## Finding a crystal with a chosen maximum zone-centre phonon frequency without LO shift among crystals of space group P-43m

Among 12 crystals of space group P-43m, one with a maximum zone-centre phonon frequency without LO shift of 570.48 cm⁻¹ is wanted, to within 20.00 cm⁻¹. The maximum zone-centre phonon frequency without LO shift is obtained for each candidate in turn with PET-OMat-S, using UPET. Previous calculations give the volume per atom for each of the candidates. These values are set out in the table that follows.

| candidate | volume per atom (Å³) |
|---|---|
| Mn3ZnTe4 | 31.65 |
| Mg3Ag2S4 | 22.71 |
| InB3N4 | 8.17 |
| SiSn3C4 | 14.71 |
| Al4As3P | 22.84 |
| GaAl3N4 | 10.92 |
| In4As3P | 28.84 |
| Nb4Co4SiGe3 | 15.44 |
| Ga3AlAs4 | 23.75 |
| Cu4SnN4 | 12.15 |
| Ga4As3P | 23.06 |
| Ni4N | 10.70 |

For crystals of space group P-43m, previous results indicate that the volume per atom and the maximum zone-centre phonon frequency without LO shift tend to move in opposite directions, a larger volume per atom mostly accompanying a lower maximum zone-centre phonon frequency without LO shift. The next candidate is chosen with this in mind.

First, Ga3AlAs4 is calculated, giving a maximum zone-centre phonon frequency without LO shift of 341.09 cm⁻¹.

This is too low, so the next candidate has a smaller volume per atom: Nb4Co4SiGe3, with 15.44 Å³. It gives 334.11 cm⁻¹.

With Nb4Co4SiGe3 the result moves the wrong way, so the volume per atom is only a rough guide. The search continues from here. Since the result falls short of the target, Ni4N is chosen next for its smaller volume per atom of 10.70 Å³. Its value is 679.24 cm⁻¹.

On a straight line through the two latest results, the target corresponds to a volume per atom of about 12.19 Å³. Among the remaining candidates Cu4SnN4 is nearest, with 12.15 Å³. Its value is 571.68 cm⁻¹.

The search therefore ends here, after four runs, with this crystal as the answer.